Search over biaxial strain in its plane for the minimum optical phonon frequency of BN (single layer)

Target: a minimum optical phonon frequency of 702.4 cm⁻¹ for BN (single layer), within 0.8 cm⁻¹. Setting varied: biaxial strain in its plane. Method: GFN1-xTB in tblite. Values are available at 0, +0.8, +1.6 and +2.4 %. Other settings have no entries.

Run 1 is at 0 %. The result is 695.3 cm⁻¹. The first result, from an end setting, was too low. Settings on one side are all that is left. We try +1.6 % next. The result is 707.7 cm⁻¹. Drawing a straight line through the last two results puts the target near +0.92 %. The closest setting we can use is +0.8 %. The result is 702.2 cm⁻¹. This matches the target of 702.4 cm⁻¹ within the tolerance. The search stops after three runs.